## Setting the volume per atom of BaNi2GeSn (I4mm) by variation of strain along [110] under uniaxial stress

The question is at which strain along [110] under uniaxial stress the volume per atom of BaNi2GeSn (I4mm) reaches 22.32 Å³, within 0.01 Å³. Calculations with PBE in GPAW 26.7.0 are used to answer it. The accessible settings are limited to 0, +1, +2 and +3 %, and the answer is therefore confined to these values.

A first calculation was made at 0 %. It gave 22.25 Å³. The present result is too low, and because stretching a crystal usually gives it more volume, the appropriate side of the range is clear. The next run, at +1 %, returned 22.28 Å³. A linear estimate from the last two results places the target near +2.3 %. The run at +2 %, the closest setting available, gave 22.32 Å³. The target is thus met within the tolerance, and the search concludes.